Using VASP 6.6.1 with LAK, runs at several values of the biaxial strain in its plane are made until the band gap of Sn3Se5S (single layer) is within 0.004 eV of 1.438 eV. Each crystal structure had first been relaxed with PBE, and these calculations build on that. Runs are available only at the following settings: -1, 0, +1 and +2 %.

The first run, at 0 %, gives 1.407 eV.

Since the result lies below the target and one run says nothing about the trend, a second run is made at -1 %. It yields 1.376 eV.

A linear estimate from the last two runs points to about +1.0 %. The run is made at +1 %, the nearest available setting, and yields 1.437 eV.

This is close enough to 1.438 eV, so no further runs are needed.